### Selecting among cadmium-doped crystals by their maximum gap near the Fermi level

Which of 13 cadmium-doped crystals has a maximum gap near the Fermi level of 1.535 eV, within 0.100 eV? The maximum gap near the Fermi level was calculated for one candidate at a time with PBE in GPAW 26.7.0. The distance to the site's neighbours of each candidate is known from earlier calculations and is listed in the table below.

| candidate | crystal structure | defect | mean distance to neighbours (Å) |
|---|---|---|---|
| Ga2CS | P3m1 | Cd-doped, +2% biaxial strain in the (0001) plane, cell of 36 atoms | 2.2894 |
| Al3As2P | Imm2 | Cd-doped, cell of 30 atoms | 2.5960 |
| Zn2TeSe | R3m | Cd-doped, cell of 28 atoms | 2.7386 |
| NaF | rock salt | Cd-doped, cell of 32 atoms | 2.4915 |
| BPO4 | I-4 | Cd-doped, cell of 30 atoms | 2.1161 |
| Ga2In2SeS3 | Pm | Cd-doped, cell of 32 atoms | 2.6135 |
| ZnS | P6_3mc | Cd-doped, cell of 32 atoms | 2.5049 |
| NaTiCu3Se4 | P-43m | Cd-doped, cell of 36 atoms | 2.7055 |
| Al3InO6 | R3 | Cd-doped, cell of 40 atoms | 2.2565 |
| AlP | zinc blende | Cd-doped, cell of 32 atoms | 2.5367 |
| In2S3 | R-3c | Cd-doped, cell of 30 atoms | 2.7000 |
| Cu2ZnSnS4 | I-4 | Cd-doped, cell of 32 atoms | 2.5377 |
| Al7As6P | Imm2 | Cd-doped, cell of 28 atoms | 2.5932 |

Among cadmium-doped crystals, a larger distance to the site's neighbours has in earlier results mostly gone together with a smaller maximum gap near the Fermi level, and the search makes use of this. A first calculation on Cd-doped BPO4 yields 5.083 eV. As the result exceeds the target, the search moves to a larger distance to the site's neighbours. The next candidate, Cd-doped Cu2ZnSnS4 (2.5377 Å), yields 0.612 eV. The last two results define a straight line. It reaches the target at a distance to the site's neighbours of about 2.4507 Å. Among those left, Cd-doped NaF is closest, at 2.4915 Å, and gives 4.125 eV. Linear estimate from the last two results: a distance to the site's neighbours of about 2.5256 Å. The closest remaining candidate is Cd-doped AlP, at 2.5367 Å. It gives 1.563 eV. This crystal meets the target within the tolerance and is the one sought.